Goal: a minimum direct gap of 2.83 eV for Cd2GeSnO6 (R3), within 0.04 eV, by tuning the pressure. Calculations: B3LYP in VASP. The structures are not relaxed at this level. I took them from a PBE relaxation done beforehand. The settings open to me are 0, 4, 8, 12 and 16 GPa, and nothing else.

Run 1 at 0 GPa: 2.57 eV. My starting point was already at the end of the range, and the result there was too low. That leaves only one direction to go, so the next run was 8 GPa, which gave 3.03 eV. The linear estimate from the last two runs is about 4.5 GPa. I used 4 GPa, the closest setting, and got 2.81 eV. That matches 2.83 eV within tolerance. Done.

The table below collects the runs from this entry in the order I ran them.

```
pressure (GPa)  minimum direct gap (eV)
0                                  2.57
8                                  3.03
4                                  2.81
```